Matching a target maximum zone-centre phonon frequency without LO shift within a set of crystals of space group Pm-3m

The target is a maximum zone-centre phonon frequency without LO shift of 508.04 cm⁻¹ ± 10.00 cm⁻¹. Among 16 crystals of space group Pm-3m, candidates are calculated one by one using PET-MAD-S 1.6 (UPET). For each candidate, the bulk modulus is available from earlier calculations and is given in the table below.

| candidate | bulk modulus (GPa) |
|---|---|
| Sc3ZrN4 | 211.11 |
| Sc3AgN | 119.43 |
| Mg3GaP | 45.34 |
| Ta3VC4 | 254.33 |
| Sc3CdC | 91.89 |
| Hf3TaC4 | 235.81 |
| Ti3AlGe | 93.21 |
| Ca3SbCl3 | 33.67 |
| Y3CuN | 84.74 |
| Hf3CuN4 | 272.84 |
| BaB6 | 144.71 |
| Ti4BN3 | 252.21 |
| Ta3WC4 | 284.76 |
| Ca3TeC | 52.76 |
| Sc3GaC | 108.57 |
| Lu4PN3 | 140.78 |

Among crystals of space group Pm-3m, previous calculations indicate that those with a higher bulk modulus mostly have a higher maximum zone-centre phonon frequency without LO shift, which is used to select the next candidate. The first candidate, Ti3AlGe, gives a maximum zone-centre phonon frequency without LO shift of 491.60 cm⁻¹. The last value lies below the target. Moving to a higher bulk modulus, Sc3GaC (108.57 GPa) is calculated, and 509.87 cm⁻¹ is obtained. The crystal therefore matches the target of 508.04 cm⁻¹ within tolerance, after two runs.